This search goes through 10 crystals of space group P-42m one at a time, calculating the volume per atom with PBEsol in VASP, until one reaches 23.8 Å³ within 0.5 Å³. Known values of mean atomic mass for all candidates:

| candidate | mean atomic mass (u) |
|---|---|
| Zr3HfO8 | 48.3 |
| ScAl2InN4 | 33.7 |
| YGa2InN4 | 49.9 |
| Zn2CdP2 | 61.0 |
| AlGaIn2N4 | 47.8 |
| TaNbSi2C4 | 47.3 |
| AlGaB2As4 | 52.3 |
| Cu2AuAsS4 | 65.9 |
| Mg5CdSb4 | 72.1 |
| MgZn2SnO4 | 42.2 |

Previous results suggest that, for crystals of space group P-42m, the volume per atom is mostly larger where the mean atomic mass is higher. Candidates are picked with this in mind.

Starting with TaNbSi2C4: 12.2 Å³.

The value falls short, so we pick Mg5CdSb4, with a higher mean atomic mass of 72.1 u. Result: 29.0 Å³.

On a straight line through the last two results, the target would lie at a mean atomic mass of roughly 64.4 u. Among the remaining candidates Cu2AuAsS4 comes closest, with 65.9 u. It gives 19.1 Å³.

No match found over three runs. The search rule, taken with the results to date, points to a mean atomic mass between 65.9 u and 72.1 u for the crystal we are after. None of the candidates not yet tried lies in that interval. The closest was Cu2AuAsS4, at 19.1 Å³.